Which of these 14 crystals that contain germanium has a band gap of 1.8 eV, within 0.1 eV? We calculate the band gap with PBE+D3 in SIESTA 5.4.2, one candidate at a time.

Earlier calculations provide the volume per atom for all candidates, listed here.

```
candidate     structure  volume per atom (Å³)
Zn2SiGeN4            Pc                  11.1
Cs2GeF6           Fm-3m                  20.5
Ge3Sn3N8             R3                  13.4
ZnCu2GeTe4        I-42m                  27.4
Mg2SiGeN4            Pc                  11.5
ZnGeP2           Pna2_1                  20.4
SiGe5Sn2           Fmm2                  26.6
ZnBeGe2As2P2         C2                  20.2
SiGeO4             Cmmm                   8.9
Si3GeAs4O2           P1                  20.4
MgZnGe2O6            R3                  10.2
SiGeAs2O           P2_1                  20.8
SiGe5Sn2           Aem2                  26.5
ZnGeN2           Pna2_1                  11.7
```

Earlier results for crystals that contain germanium suggest a trend: a larger volume per atom usually comes with a smaller band gap. The choice of candidates follows this trend.

The search starts at Ge3Sn3N8, and the band gap we obtain is 0.7 eV. Too low. We therefore choose SiGeO4, with a smaller volume per atom of 8.9 Å³, and obtain 2.3 eV. A straight line through the last two results puts the target at a volume per atom of about 10.3 Å³. Of the candidates left, MgZnGe2O6 comes nearest, with 10.2 Å³, and it gives 2.6 eV. Here the rule of thumb fails: MgZnGe2O6 takes us further from the target. The volume per atom alone does not decide the result, but we continue. To bring the result down, we pick a crystal with a larger volume per atom, namely ZnGeN2 at 11.7 Å³. The calculation gives 1.8 eV. This result agrees with 1.8 eV within the tolerance, and the search ends with this crystal after four runs.